For Si3GeSnC3 (Cm), we look for the biaxial strain in the (100) plane giving a mean nearest-neighbour distance of 1.988 Å, accepting results within 0.001 Å. The calculations use PET-OMat-S in UPET 0.3.1. The permitted settings are fixed at -0.5, 0, +0.5 and +1 %, and no other values can be requested.

We start at +0.5 %, which gives 1.994 Å.

Because stretching a crystal usually moves its atoms apart and the current value is too high, the workflow selects 0 % as the next setting. It returns 1.991 Å.

A linear estimate from the last two results puts the target at roughly −0.50 %, so the next run is at −0.5 %. It gives 1.987 Å.

That is within the tolerance of the target value, and no further runs are needed.